Using Quantum ESPRESSO with PBE+D3(BJ), runs for Sb (Pm-3m) at different values of pressure are made until the density comes within 0.04 g/cm³ of 7.65 g/cm³. Available settings for the runs: 0, 2, 4, 6 and 8 GPa, and no others.

At 8 GPa, the first calculation returns 7.81 g/cm³.

With the value too high and the fact that pressure raises the density, 4 GPa is the next setting to run. It yields 7.47 g/cm³.

From the last two runs, a linear estimate gives roughly 6.1 GPa. The closest setting that can be run is 6 GPa, and it yields 7.65 g/cm³.

This meets the tolerance. Search finished.